# Target band gap of SnSiO4 (Cmmm): scan over biaxial strain in the (010) plane

The band gap of SnSiO4 (Cmmm) was to be brought to 4.443 eV, within 0.030 eV, by choice of the biaxial strain in the (010) plane. The runs used G0W0@LDA in ABINIT. Before these calculations, the structures had been relaxed with PBEsol. Only the settings -1, -0.5, 0, +0.5 and +1 % were available for the runs.

The search began at 0 %, which gave 4.279 eV. The result fell short of the target, but a single run gave no direction. A second run at +1 % gave 3.960 eV. From the last two runs, a linear estimate pointed to about -0.51 %. At -0.5 %, the nearest setting available, the result was 4.441 eV. This was within the tolerance, and the search ended after three runs.